For GaCuS2 (P4/mmm), the strain along [001] under uniaxial stress required for a mean nearest-neighbour distance of 2.4095 Å within 0.0040 Å is located by successive LDA runs in VASP 6.6.1. Calculations are available only at the following settings: -2.4, -1.6, -0.8 and 0 %.

The first run, at 0 %, gives 2.4363 Å.
The current value is too high. Since stretching a crystal usually moves its atoms apart, the next run uses -0.8 % and gives 2.4169 Å.
The target is not yet reached, though the direction is correct. At -1.6 % the result is 2.3974 Å.
No available setting reproduces 2.4095 Å within the tolerance. The results for -1.6 % and -0.8 %, which are neighbours, lie on either side of it. Of the two, -0.8 % is closer, at 2.4169 Å. A linear estimate between them gives about -1.10 %.